Question: at which strain along [010] under uniaxial stress does the volume per atom of PbZrO3 (Amm2) reach 14.428 Å³, within 0.007 Å³? Answered by calculations with PBEsol in Quantum ESPRESSO. The admissible settings are -1.5, -0.75, 0, +0.75 and +1.5 %, and no others.

The first run is at +0.75 % and gives 14.498 Å³.

It is known that stretching a crystal usually gives it more volume. With the value too high, the search moves to 0 %, which gives 14.463 Å³.

By a straight line through the last two points, the target lies at about −0.75 %. Next run at −0.75 %, the nearest possible setting, gives 14.430 Å³.

This is within the tolerance, and the search ends.